Tuning the band gap of BeTe (zinc blende) by biaxial strain in the (001) plane

The band gap of BeTe (zinc blende) should reach 1.670 eV within 0.010 eV. The biaxial strain in the (001) plane is varied to find the point. Method: PBEsol, program: GPAW 26.7.0. The choice is limited to 0, +0.75, +1.5 and +2.25 %. Runs at other settings are not possible.

The search starts at 0 %, which gives 1.833 eV. An extreme setting was used for the first run. The value it gave was too high. The search can only move one way from there. +0.75 % came next. It gave 1.746 eV. The last two points on a straight line give about +1.41 % for the target. The run goes to +1.5 %, the nearest option, and gives 1.664 eV. The value is within the tolerance. The target was 1.670 eV. Runs made: three runs.